The question here is at which share of Co replaced by Fe the net spin moment per atom of LaTbCo4 (F-43m) reaches 1.569 μB, within 0.040 μB. It is answered with PBEsol calculations in the unnamed code. Calculations for this entry are available only at 0, 25, 50, 75 and 100 %.

The opening run is made at 100 % and comes out at 2.140 μB. Too high at the extreme setting, so the next run moves inward. At 50 % the result is 1.798 μB.

A straight line through the last two runs reaches the target at about 17 %. The nearest available setting is 25 %, which gives 1.573 μB. With this the result falls inside the tolerance, so no further runs are needed.

Below, the same runs are set out one per row, following the order in which they were made.

| share replaced (%) | net moment per atom (μB) |
|---|---|
| 100 | 2.140 |
| 50 | 1.798 |
| 25 | 1.573 |